We look among 16 crystals that contain germanium for one with a shear modulus of 124 GPa, within 4 GPa. The shear modulus is calculated with SevenNet-0 in SevenNet, one candidate after another. The table below lists the formation energy of each candidate, as known from earlier calculations.

\begin{tabular}{lr}
\hline
candidate & formation energy (eV/atom) \\
\hline
PdPt3SiGe3 (Pm) & -0.53 \\
Cd2GeSnO6 (R3) & -1.46 \\
TiNi8Si6Ge (R3) & -0.50 \\
HfV3Si4Ge4 (C222) & -0.33 \\
HfSi2GeO8 (Immm) & -2.50 \\
Nb2GeC (R-3m) & -0.55 \\
HfSiGe2O8 (Pmmm) & -2.25 \\
MgZnSiGeO6 (R3) & -2.15 \\
TiRuGe2O8 (Imm2) & -1.79 \\
LiAlSiGeO6 (C2) & -2.47 \\
Ca3GeN (Pm-3m) & -0.79 \\
Si2GeSnO8 (C2/m) & -2.07 \\
TiVGe4 (F222) & -0.33 \\
Ge4Te3Se (Pm-3m) & -0.12 \\
CoPdSiGe (Pm) & -0.50 \\
ZrGeO4 (P2\_12\_12) & -2.42 \\
\hline
\end{tabular}

To guide the choice, we rely on earlier results for crystals that contain germanium: in these, a higher formation energy is mostly found together with a lower shear modulus. Starting with TiVGe4, we obtain a shear modulus of 48 GPa. The result lies below the target, and we therefore turn to a crystal with a lower formation energy: HfSiGe2O8, whose formation energy is −2.25 eV/atom. It gives 112 GPa. We are below the target, so a crystal with a lower formation energy comes next. For HfSi2GeO8, with −2.50 eV/atom, the value is 125 GPa. This crystal therefore meets the target of 124 GPa within the tolerance, and the search ends after three runs.